Calculations with PBEsol in VASP, one candidate at a time, are to find which of 8 films that contain silicon has an ionisation energy of 5.75 eV within 0.10 eV.

Earlier calculations give the mean nearest-neighbour distance of each candidate, as listed in the table below.

```
candidate            crystal structure                     film  mean nearest-neighbour distance (Å)
SiGeO4(110)                     C222_1                   10.0 Å                                 1.66
ZrSiC2(11-20)                      R3m                    6.6 Å                                 1.92
SiN2(001)                         Pa-3                    6.7 Å                                 1.59
Si4PN3O2(110)                        –    9 Å, P at the surface                                 1.71
SiO2(001)                       rutile                    6.7 Å                                 1.71
Mg5Si5Bi2As8(11-20)                  –  10 Å, Bi at the surface                                 2.41
LiSi2N3(110)                    Cmc2_1                    9.2 Å                                 1.74
CdSiN2(11-20)                      R3m                    9.4 Å                                 1.82
```

The choice is guided by earlier results for films that contain silicon, in which the ionisation energy is mostly lower where the mean nearest-neighbour distance is larger.

1. The calculation for LiSi2N3(110), taken first, yields 5.58 eV.
2. Since the result is too low, Si4PN3O2(110) is taken next, with its smaller mean nearest-neighbour distance of 1.71 Å. It gives 5.82 eV.

The result meets the target of 5.75 eV within the tolerance, so this is the crystal sought.